## Search over pressure for a target density of MoSnO5 (Amm2)

The aim was to find the pressure at which the density of MoSnO5 (Amm2) reached 5.21 g/cm³, within 0.02 g/cm³. This was answered with MACE-MPA-0 calculations in MACE. The set of settings was fixed in advance at 0, 5, 10 and 15 GPa, so runs could be made at these values only.

At 10 GPa, the first run gave 5.11 g/cm³. So far the value had been too low. It is known that pressure raises the density. On that basis 15 GPa was chosen next, and it gave 5.22 g/cm³. The value lay within the tolerance, which ended the search. The runs, interpolated, placed an exact 5.21 g/cm³ near 14.55 GPa.